Which of 14 iron vacancies has a defect formation energy of 4.36 eV, within 0.10 eV? Candidates are calculated one at a time with PBEsol in VASP 6.6.1. The following outward shifts of the neighbours come from earlier calculations on the candidates.

```
candidate,crystal structure,defect,mean outward shift of neighbours (Å)
NaFeO2,P4_12_12,"Fe vacancy, cell of 31 atoms",0.37
FeCo2Si,Heusler,"Fe vacancy, cell of 31 atoms",0.00
Fe,bcc,"Fe vacancy, cell of 31 atoms",-0.06
YScFe4,F-43m,"Fe vacancy, cell of 23 atoms",0.07
FeRuS4,P2/m,"Fe vacancy, +1.5% biaxial strain in the (010) plane, cell of 23 atoms",0.07
KFeSe2,C2/c,"Fe vacancy, cell of 31 atoms",-0.17
FePdSi4,R-3m,"Fe vacancy, cell of 23 atoms",-0.07
TiFe2PbO6,R3,"Fe vacancy (site 1 of 2), cell of 39 atoms",0.26
ScHfFe4,F-43m,"Fe vacancy, cell of 23 atoms",-0.01
NaFeAs,P4/nmm,"Fe vacancy, cell of 23 atoms",-0.09
SrFe2As2,I4/mmm,"Fe vacancy, cell of 24 atoms",-0.17
Fe4SbAs,P4mm,"Fe vacancy (next to 4 As, 4 Fe and 1 Sb), cell of 23 atoms",-0.04
AlFeBi2O6,R3,"Fe vacancy, cell of 39 atoms",0.13
Fe3Pt,Cu3Au type,"Fe vacancy (site 1 of 2), cell of 31 atoms",-0.05
```

Within iron vacancies, candidates with a larger outward shift of the neighbours have mostly shown a higher defect formation energy in earlier results, which directs the selection. First, the Fe vacancy in AlFeBi2O6 is calculated. Its defect formation energy is 3.36 eV. The result lies below the target, so the search moves to a larger outward shift of the neighbours. The Fe vacancy in TiFe2PbO6, at 0.26 Å, gives 2.81 eV. For the Fe vacancy in TiFe2PbO6, the result moved the wrong way despite its outward shift of the neighbours, so the rule of thumb is not exact. The search goes on. Next, with a larger outward shift of the neighbours: the Fe vacancy in NaFeO2 (0.37 Å), giving 4.42 eV. The crystal therefore meets the target 4.36 eV, which completes the search.